# Solving for the biaxial strain in the (100) plane at which Nb4VN5 (I4/mmm) reaches a target density

At which biaxial strain in the (100) plane does the density of Nb4VN5 (I4/mmm) come to 7.57 g/cm³, within 0.01 g/cm³? We answer this with MACE-MPA-0 calculations in MACE 0.3.16. The search is limited to the settings 0, +1, +2 and +3 %.

We start at 0 %. The result is 7.71 g/cm³.

The value so far is too high. We know that stretching a crystal usually lowers its density. The next setting is therefore +2 %. It gives 7.57 g/cm³.

That lies within the tolerance. The search took two runs.